### Finding a crystal with a chosen Fermi velocity among crystals that contain palladium

The question in this section is which of 11 crystals that contain palladium has a Fermi velocity of 9.184 ×10⁵ m/s, to within 0.300 ×10⁵ m/s. The Fermi velocity was calculated one candidate at a time with PBEsol in VASP 6.6.1.

Earlier calculations give the volume per atom for every candidate, as shown in the following table.

| candidate | volume per atom (Å³) |
|---|---|
| PdPtW (Imm2) | 14.78 |
| CuPd2 (I4/mmm) | 13.53 |
| InPd (P3m1) | 18.78 |
| In2Pd (Immm) | 19.28 |
| VPd (P4/mmm) | 13.61 |
| In2Pd (I4/mmm) | 19.29 |
| PdRu (P4/mmm) | 13.89 |
| AgAuPd2 (Pmm2) | 15.63 |
| Ag3Pd (P-6m2) | 16.05 |
| Pd2BiSb (P-6m2) | 21.17 |
| AuPdSnBi (P3m1) | 22.33 |

The choice of candidates was guided by earlier results for crystals that contain palladium, in which a larger volume per atom is mostly accompanied by a higher Fermi velocity.

The calculation for InPd, the first candidate, gives 5.890 ×10⁵ m/s. As this is too low, a crystal with a larger volume per atom was needed, and AuPdSnBi, at 22.33 Å³, gives 9.138 ×10⁵ m/s. This is close enough to 9.184 ×10⁵ m/s to meet the tolerance, so this crystal is the one that was wanted.